This problem asks for the pressure that brings the volume per atom of AlB3N4 (Imm2) to 9.510 Å³, within 0.050 Å³. Each run is an r2SCAN+D3(BJ) calculation in VASP. A run may be performed at each of the settings 0, 1.5, 3, 4.5 and 6 GPa, but at no other setting.

The search begins at 0 GPa, where the result is 9.889 Å³. The result so far is too high, and since pressure lowers the volume per atom, the setting 3 GPa is the appropriate next step. It gives 9.225 Å³. Taking the last two runs and assuming a straight line, the target is expected near 1.7 GPa. The nearest possible setting is 1.5 GPa, and it gives 9.507 Å³. This result is acceptable within the tolerance, which ends the search.

For reference, all runs are collected in the following table in the sequence in which they were made.

```
pressure (GPa)	volume per atom (Å³)
0	9.889
3	9.225
1.5	9.507
```